# The in-plane stress of SiGe3 (P3m1) as a function of biaxial strain in the (0001) plane

At what biaxial strain in the (0001) plane would the in-plane stress of SiGe3 (P3m1) reach -1.668 GPa, within 0.300 GPa? Calculations with LDA in VASP were used to find out. Only a fixed set of settings was available for the simulations: -1.5, -0.75, +0.75 and +1.5 %.

The search began at +1.5 %, which gave 2.681 GPa. The value so far was too high. Since more stretching needs more tensile stress, the next run used +0.75 %, which gave 1.417 GPa. Fitting a straight line to the last two runs gave an estimate of about -1.08 %. The closest available setting was -0.75 %, and it yielded -1.525 GPa. This result fell within the tolerance, so no further runs were needed. In all, the search took three runs.